## Looking through crystals of space group P2_1/c for the minimum direct gap we are after

Among 9 crystals of space group P2_1/c, which one has a minimum direct gap close to 1.112 eV? We accept anything within 0.080 eV. Each run is an LAK calculation in VASP. All structures had already been relaxed with PBE. The values here were calculated on those structures.

Before any run, we have the mean atomic mass of each candidate. It is listed below.

```
candidate  mean atomic mass (u)
ZrHfO4                    55.62
GeSnO4                    42.56
ZrGeO4                    37.98
AgP2                      56.61
SnPS3                     49.17
GeSnN2                    54.84
WO3                       57.96
LaAgTeS                  101.61
ZnGeN2                    41.51
```

Earlier results for crystals of space group P2_1/c show a trend. Those with a higher mean atomic mass mostly have a smaller minimum direct gap. We use this to guide the choice.

Take SnPS3 first. It gives 2.400 eV. Above target. We go to WO3, with its higher mean atomic mass of 57.96 u, and get 1.716 eV. The result is too high, so the next mean atomic mass should be higher. LaAgTeS has 101.61 u. It gives 1.103 eV. This is close enough to 1.112 eV. So this crystal is the one we wanted.